**Finding the biaxial strain in the (111) plane at which Li2AuSn (F-43m) reaches a target volume per atom**

Here is how I found the biaxial strain in the (111) plane at which Li2AuSn (F-43m) has a volume per atom of 17.313 Å³, to within 0.050 Å³. All runs were done with SevenNet-l3i5 in SevenNet. The settings open to us are -2.4, -1.2, 0, +1.2 and +2.4 %, and no other values can be run.

At −2.4 %, the first calculation came out at 17.102 Å³.

The value so far was too low, and since stretching a crystal usually gives it more volume, the next setting had to lie on the side that corrects this. I chose −1.2 %, which gave 17.307 Å³. Since this lies within the tolerance, the search was complete after two runs.